Among 10 films that contain gallium, I wanted to find one with an ionisation energy of 5.208 eV, allowing 0.040 eV. Rather than calculating all of them, I computed the ionisation energy with HSE06+D3(BJ) in VASP for one candidate after another. I did not relax the structures with the method used for the properties but beforehand, with PBEsol. Earlier calculations provide the band gap of every candidate, and I collect them here.

| candidate | crystal structure | film | band gap (eV) |
|---|---|---|---|
| GaInSb2(11-20) | R3m | 6.7 Å | 0.501 |
| GaInSbP(11-20) | P3m1 | 8.4 Å | 1.730 |
| AlGaSbP(11-20) | P3m1 | 6.1 Å | 1.033 |
| GaInSeS(100) | Pmn2_1 | 5.8 Å | 1.274 |
| Ga3AlAs4(11-20) | P3m1 | 6.0 Å | 1.483 |
| AlGa3As2P2(11-20) | R3m | 9.8 Å | 1.470 |
| AlGaPN(11-20) | P3m1 | 5.2 Å | 1.974 |
| Al2Ga3Sb5(100) | Imm2 | 8.7 Å | 1.209 |
| GaInAsP(11-20) | P3m1 | 8.1 Å | 2.115 |
| GaCuSe2(110) | I-42d | 3.9 Å | 2.901 |

Earlier results for films that contain gallium show that those with a larger band gap mostly have a higher ionisation energy. I use this to guide the choice of the next candidate.

The first candidate is Ga3AlAs4(11-20), with an ionisation energy of 5.765 eV.

The result is above the target. Moving to a smaller band gap, I took GaInSb2(11-20), at 0.501 eV, which gives 4.916 eV.

The straight line through the previous two points meets the target at a band gap near 0.839 eV. I chose AlGaSbP(11-20), at 1.033 eV, as the nearest remaining candidate and found 5.446 eV.

The search therefore ends without a match. Taken together with the rule I followed in choosing candidates, the results so far place the wanted crystal at a band gap between 0.501 eV and 1.033 eV, yet none of the candidates I have not tried falls in that interval. The nearest result came from AlGaSbP(11-20), at 5.446 eV.